Our target is a band gap of 1.1 eV, with a tolerance of 0.1 eV. The candidates are 10 crystals of space group Pa-3. We compute their band gaps one by one with PBEsol in FLEUR. Before these calculations, all structures had been relaxed with PBE.

We already have the mean atomic mass for each crystal. It is shown in the table.

```
candidate	mean atomic mass (u)
OsS2	85
GeO2	35
PtBi2	204
TiO2	27
IrTe2	149
HfO2	70
RhTe2	119
FeS2	40
NiAs2	70
MgTe2	93
```

We can use a trend found in earlier results for crystals of space group Pa-3. In these crystals, the band gap is mostly smaller where the mean atomic mass is higher. That guides our choice.

Step 1: calculate PtBi2. The result is 0.0 eV.

Too low. Next comes IrTe2, with a lower mean atomic mass of 149 u. It yields 0.0 eV.

The result falls short of the target. The next candidate should have a lower mean atomic mass. We take MgTe2, whose mean atomic mass is 93 u, and obtain 1.1 eV.

The value matches the target within the tolerance. This crystal is the one sought, found after three runs.